The effective electron mass of crystals that contain arsenic and the search for a target value

This part of the report searches 14 crystals that contain arsenic for one with an effective electron mass of 0.551 mₑ, within 0.030 mₑ, and the effective electron mass of each candidate is calculated in turn with PBEsol in VASP. From earlier calculations, the band gap is available for every candidate, as shown in the following table.

```
candidate     structure  band gap (eV)
Al5B2Sb2As5         R3m            0.7
Li4Mg4As3P        P-43m            1.2
Al3GaSb3As           Cm            0.4
LiInAsCl            R3m            0.9
Al2Ga2SbAs2P       Aem2            0.6
Ga6Sb2AsP3           P1            0.5
Ag6AsPS8             Pm            0.5
CsZnAs3O6            R3            2.8
NbAsO5           P4/nmm            3.3
Al2BAs2P          I-4m2            0.6
Ga4As3P            Amm2            0.7
Sc2AgAsSe2        I-4m2            0.9
Lu2AsPO8          I-4m2            4.2
RbYMg4As4          P2/m            0.7
```

For crystals that contain arsenic, earlier results indicate that a larger band gap usually goes together with a larger effective electron mass. This helped in deciding which candidate to try.

The search begins with Ga4As3P, for which the calculation gives 0.047 mₑ. The result is too low, which points to a larger band gap. The next candidate is therefore NbAsO5, with a band gap of 3.3 eV, and it gives 0.485 mₑ. As this is too low, a crystal with a larger band gap was needed, so Lu2AsPO8 (band gap of 4.2 eV) came next and gave 0.562 mₑ. As this falls within the allowed deviation from 0.551 mₑ, this crystal is the one that was sought, and the search stopped here.